The maximum zone-centre phonon frequency without LO shift of 11 crystals that contain silicon is calculated one by one with SevenNet-0+D3(BJ) in SevenNet until one comes within 20.00 cm⁻¹ of 1191.22 cm⁻¹. Each candidate's mean atomic mass is known beforehand and is shown in the following table.

```
candidate         mean atomic mass (u)
Y2SiGeO7 (Cm)                       36
AlInSi2O7 (C2/m)                    28
SiGe5N8 (F-43m)                     36
SnSiO4 (I4_1md)                     35
Sc2TiSiO7 (Cm)                      25
TiSiO4 (P-6m2)                      23
SiCO4 (P-6m2)                       17
Zr2SiSnO8 (Cmm2)                    38
SnSiO4 (P2)                         35
Mg2SiSnO6 (R3)                      29
TiSiO4 (F-43m)                      23
```

Since earlier results for crystals that contain silicon show that those with a higher mean atomic mass mostly have a lower maximum zone-centre phonon frequency without LO shift, the mean atomic mass of each candidate offered a guide to where its maximum zone-centre phonon frequency without LO shift would lie.

For the first candidate, AlInSi2O7, the calculated maximum zone-centre phonon frequency without LO shift is 1105.95 cm⁻¹.

This is too low, so a crystal with a lower mean atomic mass is next: TiSiO4 (P-6m2), whose mean atomic mass is 23 u. It gives 1192.23 cm⁻¹.

This matches the target of 1191.22 cm⁻¹, so the search stops with this crystal.